Locating a target value of effective hole mass among crystals of space group P3m1 that contain selenium

Which of 11 crystals of space group P3m1 that contain selenium has an effective hole mass of 0.169 mₑ within 0.020 mₑ? To answer this, candidates were calculated one after another using r2SCAN+rVV10 as implemented in VASP 6.6.1. The crystal structures had previously been relaxed with PBE+D3(BJ). Each candidate's minimum direct gap is already known from earlier calculations, and the values are tabulated as follows.

```
candidate	minimum direct gap (eV)
Sn3Se5S	1.07
Zr2Se3S	1.19
Ga3InTe2Se2	0.64
In4TeSeS2	0.52
ZrSn4Se2S8	1.32
GaIn3Se4	0.70
Hf2Se3S	1.55
Mo2Se3S	1.31
GaIn3Se2S2	0.96
Ga6In2TeSe7	0.77
GaIn3TeSe3	0.63
```

For crystals of space group P3m1 that contain selenium, earlier calculations indicate that the effective hole mass is mostly larger where the minimum direct gap is larger. This relation informed the order in which candidates were examined.

1. Starting with Hf2Se3S, the calculated effective hole mass is 0.271 mₑ.
2. This is too high, so a crystal with a smaller minimum direct gap was chosen next: ZrSn4Se2S8, with a minimum direct gap of 1.32 eV. It gives 0.604 mₑ.
3. That ZrSn4Se2S8 lies further from the target than expected shows that the minimum direct gap is not all that matters. As the result exceeds the target, we turned to Ga3InTe2Se2, whose minimum direct gap is smaller (0.64 eV). The calculated value is 0.181 mₑ.

The search thus ends with this crystal, whose value agrees with the target of 0.169 mₑ within the tolerance.